Finding the share of O replaced by S that gives LiNbO2 (P6_3/mmc) a chosen band gap

At what share of O replaced by S does the band gap of LiNbO2 (P6_3/mmc) come to 0.77 eV, within 0.01 eV? I answered this with PBEsol calculations in VASP 6.6.1. It should be said that runs could only be carried out at 0, 12.5, 87.5 and 100 %, and no intermediate settings were considered.

At 12.5 %, the first calculation gives 1.35 eV. As the value is too high and the right direction is not yet known, the next run was at 87.5 %. It gives 0.80 eV. The last step went the right way but not far enough, so the next run was further on, at 100 %. It gives 0.77 eV. Since this is within the tolerance, the search stopped at this point, having taken three runs.

For reference, every run is summarised in the following table in the order it was performed.

\begin{tabular}{lr}
\hline
share replaced (\%) & band gap (eV) \\
\hline
12.5 & 1.35 \\
87.5 & 0.80 \\
100 & 0.77 \\
\hline
\end{tabular}